### Which of the crystals that contain niobium has the wanted formation energy

This search goes through 11 crystals that contain niobium for a formation energy of -1.347 eV/atom, within 0.070 eV/atom. PBEsol calculations in Quantum ESPRESSO treat one candidate at a time. From earlier calculations, the mean nearest-neighbour distance is known for every candidate:

\begin{tabular}{lr}
\hline
candidate & mean nearest-neighbour distance (Å) \\
\hline
CaNb2PbO6 (Amm2) & 2.1281 \\
SrLi2TaNbO7 (I4mm) & 2.0262 \\
NbInPt (half-Heusler) & 2.6814 \\
Nb3AsP2 (Cm) & 2.5286 \\
TaNbMoP3 (P3m1) & 2.4808 \\
CsLiNb2S6 (R32) & 2.5060 \\
Ta2NbN3 (P3) & 2.0755 \\
LiNbF3 (P6\_3/mmc) & 1.8701 \\
Ta3NbC4 (C2/m) & 2.2169 \\
Li2Ta3NbIn2N8 (C222) & 2.1465 \\
Hf2Nb2CrN5 (I4/mmm) & 2.1133 \\
\hline
\end{tabular}

Earlier results for crystals that contain niobium show that those with a larger mean nearest-neighbour distance mostly have a higher formation energy. This guides the choice of candidate. First: TaNbMoP3. Result: -0.948 eV/atom. The result exceeds the target, so a crystal with a smaller mean nearest-neighbour distance follows. Ta3NbC4, with 2.2169 Å, gives -0.675 eV/atom. The result for Ta3NbC4 moved away from the target, against the rule of thumb. So the mean nearest-neighbour distance is not all that counts. The search continues. Since the value is too high, SrLi2TaNbO7 is tried next for its smaller mean nearest-neighbour distance of 2.0262 Å. It gives -2.822 eV/atom. A linear estimate from the last two results gives a mean nearest-neighbour distance of about 2.1572 Å. The closest remaining candidate is Li2Ta3NbIn2N8, with 2.1465 Å. It gives -0.722 eV/atom. A straight line through the last two results puts the target at a mean nearest-neighbour distance of about 2.1107 Å. Hf2Nb2CrN5 comes nearest among those left, at 2.1133 Å, and gives -1.352 eV/atom. This is the crystal that was looked for, so the search ends.